Finding the pressure that gives TlPbI2Br (Pmmm) a chosen lattice parameter a

The aim is to find the pressure at which the lattice parameter a of TlPbI2Br (Pmmm) reaches 4.14 Å, within 0.01 Å. Calculations with PBEsol in CP2K 2026.2 answer this. Only the settings 0, 0.5, 1, 1.5 and 2 GPa are accessible in the calculations.

The initial setting is 0 GPa. It gives 4.35 Å. The last result was too high. The correction follows from the fact that pressure usually shortens the lattice parameters. The next run was made at 0.5 GPa. This gave 4.27 Å.

Drawing a straight line through the last two points places the target near 1.31 GPa. At 1.5 GPa, the nearest setting, the result is 4.14 Å. With this result, the target of 4.14 Å is met within the tolerance. The search is complete.